Candidates among crystals that contain oxygen for a set Debye temperature

We want a crystal among 11 crystals that contain oxygen whose Debye temperature is 552 K to within 10 K. Each candidate is calculated separately with MACE-MPA-0 in MACE 0.3.16.

The table lists the volume per atom of each candidate, taken from earlier calculations.

| candidate | structure | volume per atom (Å³) |
|---|---|---|
| Ta3NbN4O4 | Cm | 13.92 |
| MgMn2CdO4 | Pm | 14.32 |
| GeSn3O8 | C2/m | 11.80 |
| Li2Sc2SiGe3O12 | P1 | 12.30 |
| CaSeO4 | P6_222 | 17.20 |
| LaYAl2O6 | R3 | 12.04 |
| NaSn2BiO6 | R3 | 13.41 |
| Na4PbO3 | Cc | 18.05 |
| ScTaSn2O6 | Amm2 | 14.50 |
| Pt3PO4F3 | R3 | 17.32 |
| PbGeO3 | R32 | 13.33 |

The choice follows a trend from earlier results for crystals that contain oxygen: where the volume per atom is larger, the Debye temperature is mostly lower.

The first calculation, for Li2Sc2SiGe3O12, gives a Debye temperature of 495 K.

The value is too low. Moving to a smaller volume per atom, we take GeSn3O8, whose volume per atom is 11.80 Å³, and obtain 550 K.

This is the crystal the search was looking for. It took two runs.